**Finding the biaxial strain in the (001) plane that gives TiFe2Sn (Heusler) the wanted density**

At what biaxial strain in the (001) plane does TiFe2Sn (Heusler) reach a density of 8.957 g/cm³, within 0.010 g/cm³? To find out, I run calculations with PBEsol in GPAW. The setup allows runs at -2.4, -1.6, -0.8 and 0 %, with no settings in between or beyond these.

The run at 0 % comes out at 8.696 g/cm³.

So far the result is too low. It is known that stretching a crystal usually lowers its density. That points to -0.8 % as the next setting, and it gives 8.784 g/cm³.

A linear estimate from the last two points puts the target near -2.37 %. I run at -2.4 %, the closest setting, and get 8.952 g/cm³.

The result is within the tolerance, so no further runs are needed. The search took three runs in total.